## Finding the pressure that gives CdPbSe2 (P4mm) a target Fermi velocity

Using CP2K 2026.2 at the PBEsol level, we searched for the pressure giving CdPbSe2 (P4mm) a Fermi velocity of 4.8 ×10⁵ m/s, within 0.1 ×10⁵ m/s. The geometries used here come from an earlier relaxation with r2SCAN+rVV10. Only 0, 1, 2 and 4 GPa can be used as settings for the runs.

At 0 GPa the result is 5.9 ×10⁵ m/s. Starting from an extreme setting gave a value above the target. That leaves only the settings on one side, and 2 GPa comes next, at 4.8 ×10⁵ m/s. With 4.8 ×10⁵ m/s at 2 GPa, the target of 4.8 ×10⁵ m/s is met after two runs.